**Step by step: choosing the biaxial strain in the (001) plane for a wanted volume per atom in TiSb2 (I4/mcm)**

We searched for the biaxial strain in the (001) plane at which TiSb2 (I4/mcm) had a volume per atom of 22.425 Å³, allowing a deviation of 0.020 Å³. All runs used PET-OMat-S in UPET. We could only run calculations at 0, +0.5, +1 and +1.5 %, so we limited the search to these settings.

We started at 0 % and got 21.980 Å³. We were too low at this stage. Since stretching a crystal usually gives it more volume, we moved to +1 %, on the side that should correct this. That run gave 22.277 Å³. A straight line through the last two runs reached the target at about +1.50 %. The nearest setting available was +1.5 %, which gave 22.421 Å³. The value lay within the tolerance, and the search was complete after three runs.

To review the procedure, the table below shows every run in the order in which it was performed.

```
strain (%)  volume per atom (Å³)
0                         21.980
1                         22.277
1.5                       22.421
```